Finding the thickness of a film with (110) faces that gives Li3As (Fm-3m) the wanted electron affinity

For Li3As (Fm-3m), I'm looking for the thickness of a film with (110) faces that gives an electron affinity of 2.694 eV ± 0.030 eV, using HSE03 in VASP. The crystal structures were relaxed with PBE beforehand. Calculations were possible at 6.5, 10.8, 15.2 and 19.5 Å, and at no other settings.

The first calculation, at 6.5 Å, gives 3.300 eV. First run: an extreme setting, and the value is too high. There is nothing further out in that direction, so the search moves the other way. 15.2 Å gives 2.679 eV. This one is inside the tolerance, and the search ends with two runs.